The aim is to determine at which biaxial strain in the (001) plane the in-plane stress of Sr3ZrHf2O9 (P4/mmm) reaches −13.1 GPa, within 1.0 GPa. This is addressed with calculations at the SevenNet-l3i5 level in SevenNet 0.13.0. Calculations are available only at -3, -1.5, +1.5 and +3 %.

Starting at +3 %, the calculation gives 9.7 GPa. The value obtained so far is too high. Since more stretching needs more tensile stress, the next setting is −1.5 %, which gives −6.0 GPa. A straight line through the last two runs reaches the target at about −3.5 %. The nearest available setting lies at −3 %, where the result is −13.1 GPa. The result meets the target of −13.1 GPa within the tolerance, so the search stops after three runs.